## Finding the biaxial strain in the (0001) plane that gives Al3GaSb4 (R3m) a chosen band gap

Our goal is a band gap of 0.46 eV for Al3GaSb4 (R3m), within 0.02 eV, and the setting we can change is the biaxial strain in the (0001) plane. We find it by running PBE calculations in Quantum ESPRESSO 7.5. Only the following settings are open to us for calculations: -1.5, -0.75, 0, +0.75 and +1.5 %. Any answer must come from one of these.

We begin at -1.5 %. This first run gives 0.59 eV. A value that is too high at an extreme setting narrows the search a good deal: only the settings on one side are left. Following this, we move on to 0 %. The calculation gives 0.47 eV. This is within the tolerance, so we stop. In total the search needed two runs.